We screen 10 crystals that contain gallium for a minimum direct gap of 2.657 eV, allowing 0.080 eV, with sequential PBEsol calculations in SIESTA 5.4.2.

For each candidate, the formation energy is known from earlier calculations, as the following table shows.

```
candidate    structure  formation energy (eV/atom)
Ga2In2SiO8        C2/m                      -1.937
GaAl3N4          Pm-3m                      -1.234
Ga3As2P           Imm2                      -0.347
ZnGa2O4         spinel                      -1.890
Al3Ga2Sb4As       Imm2                      -0.168
Cs2GaCuCl6       P-3m1                      -1.569
Ga6InN7           R-3m                      -0.268
ZnGa4CdSe8          C2                      -0.606
LiGaO2            Cmmm                      -2.041
Sc3GaIn2N6        C2/m                      -1.180
```

The choice of candidates follows a trend seen in earlier results for crystals that contain gallium. In these, a higher formation energy usually comes with a smaller minimum direct gap.

The search begins with Ga6InN7, which yields 0.735 eV.

A lower formation energy should raise the result, so we calculate LiGaO2, with -2.041 eV/atom, and find 2.684 eV.

This crystal is therefore the one we look for, and the search ends.